**Finding the biaxial strain in the (0001) plane at which ScGe2SbTe5 (P3m1) reaches a target mean nearest-neighbour distance**

To find the biaxial strain in the (0001) plane at which the mean nearest-neighbour distance of ScGe2SbTe5 (P3m1) is 3.0033 Å, within 0.0020 Å, I ran a series of calculations with rVV10 in the unnamed code. Runs are possible only at 0, +1.2, +2.4 and +3.6 %, so that is the set of settings to choose from.

The first run, at 0 %, gave 2.9633 Å. Since the value was too low and stretching a crystal usually moves its atoms apart, the sensible next step was +2.4 %. It gave 2.9900 Å.

A straight line through the last two runs reaches the target at about +3.6 %, and the nearest setting available is +3.6 %, which gave 3.0036 Å. Since this lies within the tolerance, the search was complete after three runs.